I look for an ionisation energy of 5.04 eV, within 0.03 eV, among 10 films that contain arsenic. Each candidate is calculated separately with PBE in GPAW. All structures had been relaxed with PBEsol first.

Each candidate's band gap, taken from earlier calculations, is shown below.

```
candidate	crystal structure	film	band gap (eV)
Al3In3SbAs3P2(10-10)	P31m	12.4 Å	1.16
Ga2InAsP2(010)	Imm2	12.0 Å	0.65
InAs(110)	zinc blende	10.8 Å	0.68
KMgAs(11-20)	P6_3mc	8.9 Å	0.57
In2SbAs(11-20)	R3m	8.9 Å	0.76
Al2AsP(010)	Pmc2_1	20.4 Å	1.39
GaAs(11-20)	wurtzite	12.0 Å	1.17
AlAs(110)	zinc blende	14.1 Å	0.82
GaTlAsP(11-20)	P3m1	4.1 Å	1.68
Ga5As2P3(110)	–	10 Å, As at the surface	0.86
```

Among films that contain arsenic, a larger band gap has mostly gone with a higher ionisation energy in earlier results. This guides my choice.

1. First candidate: Ga5As2P3(110). Result: 4.94 eV.
2. Too low a result was obtained, and the next candidate, Al3In3SbAs3P2(10-10), was picked for its larger band gap of 1.16 eV. Its result is 4.97 eV.
3. Below target. The next choice is GaAs(11-20), with a larger band gap of 1.17 eV, giving 5.01 eV.

This crystal meets the target. Done after three runs.